Among 12 films that contain cadmium, one with a band gap of 0.87 eV within 0.08 eV is the goal. We compute the band gap candidate by candidate with PBEsol in the unnamed code.

Previous calculations fix the mean nearest-neighbour distance of every candidate. The table below gathers these results.

| candidate | crystal structure | film | mean nearest-neighbour distance (Å) |
|---|---|---|---|
| CdSnO3(11-20) | R3c | 8.3 Å | 2.0551 |
| CdHg4S5(11-20) | R3m | 4.1 Å | 2.4500 |
| Li4Cd2CuAg(110) | – | 9 Å, Cu at the surface | 2.6309 |
| Cd3SeS2(100) | Imm2 | 4.2 Å | 2.4653 |
| Na2CdSn(100) | – | 10 Å, Cd at the surface | 3.1293 |
| CdGeAs2(110) | I-42d | 16.8 Å | 2.4727 |
| TiCdCu2S4(100) | I-42m | 10.9 Å | 2.2515 |
| Mg3Cd3Sn2(0001) | – | 10 Å, Cd at the surface | 3.1052 |
| GaCdSbSe(11-20) | R3m | 15.1 Å | 2.5375 |
| Be2CdHgS4(11-20) | P3m1 | 7.5 Å | 2.2001 |
| SrCaCd4Sb4(010) | C2/m | 7.0 Å | 2.9027 |
| CdS(10-10) | wurtzite | 3.6 Å | 2.4377 |

Among films that contain cadmium, a larger mean nearest-neighbour distance mostly goes with a smaller band gap, as earlier results show. The search uses this to pick candidates. For the first candidate, CdHg4S5(11-20), the calculation gives 1.33 eV. To bring the result down, the next candidate is GaCdSbSe(11-20), whose mean nearest-neighbour distance of 2.5375 Å is larger. It gives 0.82 eV. This meets the target of 0.87 eV, so this crystal is the one sought.